The biaxial strain in the (001) plane at which Si (I4_1/amd) reaches a chosen mean nearest-neighbour distance

The aim of this search is to find the biaxial strain in the (001) plane at which the mean nearest-neighbour distance of Si (I4_1/amd) reaches 2.5134 Å, within 0.0040 Å. The question is answered with PET-OMAD-S calculations in UPET. Runs can be carried out only at -1, 0, +1 and +2 %, so the answer has to be found among these settings.

The first calculation, at +1 %, gives 2.5000 Å.
Stretching a crystal usually moves its atoms apart, as is known from physics. With the current value too low, this fixes the side on which the next setting lies, and +2 % was therefore run. Its result was 2.5218 Å.
No available setting meets the target. The neighbouring settings +1 % and +2 % give results on either side of 2.5134 Å, but both lie outside the tolerance. Of the two, +2 % comes closer, with 2.5218 Å, and a linear interpolation between them places the target at about +1.6 %.